The biaxial strain in the (001) plane at which the volume per atom of Hf2Al3Cu (Cm) reaches 16.6 Å³, within 0.1 Å³, was determined from PBEsol calculations performed with VASP 6.6.1. No runs are possible at settings other than -3, -2, -1 and 0 %.

At -2 %, a value of 16.2 Å³ was obtained. The value obtained so far was too low. Since stretching a crystal usually gives it more volume, the search moved to -1 %, which gave 16.4 Å³. The target is reached at about 0.0 % according to a straight line through the last two results. At 0 %, the closest available setting, 16.6 Å³ was found. This result agrees with the target within the tolerance, so that no further runs were required.